# Selection of a crystal by elastic constant C44 from crystals of space group I4/mmm

To find which of 12 crystals of space group I4/mmm reaches an elastic constant C44 of 80 GPa to within 5 GPa, candidates were calculated in turn using PET-OMAD-S as implemented in UPET.

For each candidate, the volume per atom had already been calculated. These values are as follows.

```
candidate   volume per atom (Å³)
TiMo2                       15.3
KLiO                        19.5
NbW2                        16.3
CaCo2Ge2                    15.6
Sc4AlN5                     10.7
CaNi2P2                     13.8
HfTa2Nb2N5                  10.7
VSi2                        12.5
TiGa3                       15.2
CaRu2As2                    17.7
CaRh2Ge2                    17.5
Ca4As2O                     22.1
```

Among crystals of space group I4/mmm, a larger volume per atom has in earlier results mostly gone with a lower elastic constant C44, which served as a guide in choosing the next candidate. A calculation for Sc4AlN5, the first candidate, yields 173 GPa. Too high a value calls for a larger volume per atom, so NbW2, with 16.3 Å³, follows and gives 90 GPa. A linear estimate from the two latest results places the target near a volume per atom of 17.0 Å³. The nearest remaining crystal is CaRh2Ge2 (17.5 Å³), which yields 49 GPa. The search ended without a match. Taken together, the results and the rule that guided the search place the sought crystal at a volume per atom between 16.3 Å³ and 17.5 Å³, yet none of the remaining candidates falls within that interval. The closest value obtained was that of NbW2, at 90 GPa.